**Selecting from crystals that contain niobium by target mean nearest-neighbour distance**

The aim is to find, among 11 crystals that contain niobium, one with a mean nearest-neighbour distance of 2.6736 Å, to within 0.0300 Å. The mean nearest-neighbour distance is calculated with PET-OMAD-S in UPET, one candidate at a time.

The table gives the known mean atomic mass for every candidate.

| candidate | mean atomic mass (u) |
|---|---|
| TiNbC2 (I4_1/amd) | 41.20 |
| TiNbGe4 (F222) | 71.88 |
| NbVPC (R3m) | 46.71 |
| Nb3V2CN4 (Immm) | 44.86 |
| TaNbV4N6 (Amm2) | 46.81 |
| ScHf2Nb (Pmm2) | 123.71 |
| Nb4AsP3 (Pmm2) | 67.43 |
| Li2TaNbO6 (Amm2) | 38.37 |
| NbS (WC type) | 62.48 |
| NbInC2 (P6_3mc) | 57.94 |
| NbAlCu2 (Heusler) | 61.75 |

The choice is guided by earlier results for crystals that contain niobium: where the mean atomic mass is higher, the mean nearest-neighbour distance is mostly larger too. The search starts with Li2TaNbO6, which gives 1.8927 Å. That is too low. The next candidate has a higher mean atomic mass: TiNbGe4 (71.88 u), which gives 2.6242 Å. The result falls short, so a higher mean atomic mass is tried: ScHf2Nb, at 123.71 u, gives 3.0117 Å. Search closed without a match. On the results so far and the rule guiding the search, the wanted crystal should have a mean atomic mass between 71.88 u and 123.71 u, but none of the untried candidates falls within that range. The nearest result was that of TiNbGe4, at 2.6242 Å.